Search over share of P replaced by As for a target shear modulus in SiP2O7 (P2_1/c)

Below, the share of P replaced by As is varied for SiP2O7 (P2_1/c) until its shear modulus lies within 1.0 GPa of 82.1 GPa. The calculations were done in MACE 0.3.16 with MACE-MPA-0. Results can be looked up for the settings 25, 50, 75 and 100 %, but not for any intermediate setting.

We start at 25 %, which gives 94.6 GPa. The first run was made at an extreme setting, and the result was above the target. Only one side of the range is left to try. With 75 % the value is 73.3 GPa. A straight line through the last two runs reaches the target at about 54 %. The nearest setting available is 50 %, which gives 82.6 GPa. Since this is within the tolerance, the search is complete.

All runs mentioned above appear in the table below, listed in the order in which they were made.

| share replaced (%) | shear modulus (GPa) |
|---|---|
| 25 | 94.6 |
| 75 | 73.3 |
| 50 | 82.6 |